## Candidates for a given maximum atomic spin moment from films that contain nickel

This search covers 12 films that contain nickel. The target is a maximum atomic spin moment of 2.29 μB, within 0.10 μB. PW91 calculations in SIESTA are run for one candidate at a time. Structural relaxation was done separately, using PBEsol. The density of states near the Fermi level of each candidate is known from earlier calculations. The values are listed below.

```
candidate         crystal structure                     film  DOS within 0.2 eV of the Fermi level (states/eV per atom)
CoNiPd(11-20)                     –   8 Å, Pd at the surface                                                      1.157
MnNi3(111)               Cu3Au type                    8.1 Å                                                      1.028
NiPd(10-10)                    R-3m                    4.6 Å                                                      1.601
CoNiPt2(110)                   Pmmm                    6.4 Å                                                      1.280
Y4CrNi3(001)                      –  11 Å, Cr at the surface                                                      0.889
Fe2Ni2AsP(11-20)               R-3m                    5.6 Å                                                      0.848
MnCoNi2B2(110)                 Fmm2                    7.2 Å                                                      0.721
FeNi(110)                    P4/mmm                   10.5 Å                                                      0.835
FeCoNi2(110)                   Pmmm                    8.0 Å                                                      0.879
Mn2CoNi(110)                 P4/mmm                    8.1 Å                                                      1.097
NiCu(10-10)                    R-3m                    5.0 Å                                                      1.045
FeNi3(100)                     Pmmn                    6.0 Å                                                      1.146
```

Within films that contain nickel, the densities of states near the Fermi level and maximum atomic spin moments from earlier results mostly move in opposite directions. A higher density of states near the Fermi level thus points to a smaller maximum atomic spin moment. This guides which candidate is tried next.

We start with NiCu(10-10). The calculation gives 0.65 μB. The result falls short of the target. So we choose MnCoNi2B2(110), whose density of states near the Fermi level is lower at 0.721 states/eV per atom. Its result is 3.47 μB. A straight line through the last two results puts the target at a density of states near the Fermi level of about 0.857 states/eV per atom. Of the crystals left, Fe2Ni2AsP(11-20) comes nearest with 0.848 states/eV per atom, and it gives 2.26 μB. This crystal fulfils the target of 2.29 μB. The search is complete.